Search over biaxial strain in the (100) plane for a chosen volume per atom of ZrHfN (Cmmm)

Which biaxial strain in the (100) plane gives ZrHfN (Cmmm) a volume per atom of 15.755 Å³, within 0.030 Å³? Each run is a PBE calculation in CP2K 2026.2. The available settings are -2.4, -1.6, -0.8 and 0 %, and no runs can be made at other values.

At -2.4 % the calculation gives 15.395 Å³.
The last result is too low, and stretching a crystal usually gives it more volume. The next run therefore uses -1.6 % and gives 15.573 Å³.
A straight line through the last two runs reaches the target at about -0.78 %. Nearest available setting: -0.8 %, giving 15.752 Å³.
This is within the tolerance, so the search ends.